Problem: at which strain along [110] under uniaxial stress does the density of HgTe (zinc blende) reach 7.352 g/cm³, within 0.004 g/cm³? We answer this with calculations using MACE-MPA-0 in MACE. Runs are possible only at the settings -1.6, -0.8, 0, +0.8 and +1.6 %.

Start with a run at -1.6 %. This gives 7.396 g/cm³. Physics helps here: stretching a crystal usually lowers its density. The current value is too high. So we move to -0.8 %. Its result is 7.373 g/cm³. From the last two points, a straight line predicts the target at roughly -0.07 %. We choose 0 %, which is closest. The result is 7.351 g/cm³. This is within the tolerance. The search ends here.